Search log for NbW2 (I4/mmm): which thickness of a film with (001) faces gives a density of states near the Fermi level of 1.039 states/eV per atom, with a tolerance of 0.050 states/eV per atom? Each point is a PBE calculation in CP2K. Of all possible settings, only 4.8, 9.7, 14.5 and 19.4 Å can be used in a run.

First run at 4.8 Å: 1.993 states/eV per atom. With the starting run at the edge of the range and its value too high, all remaining candidates lie on one side. Result for 9.7 Å: 1.599 states/eV per atom. Not far enough yet. Continuing to 14.5 Å yields 1.179 states/eV per atom. Going further in the same direction, to 19.4 Å, gives 1.027 states/eV per atom, since the last step did not go far enough. That is within tolerance, so the search stops here.

All runs described above are listed below in the order they were made.

```
thickness (Å),DOS within 0.2 eV of the Fermi level (states/eV per atom)
4.8,1.993
9.7,1.599
14.5,1.179
19.4,1.027
```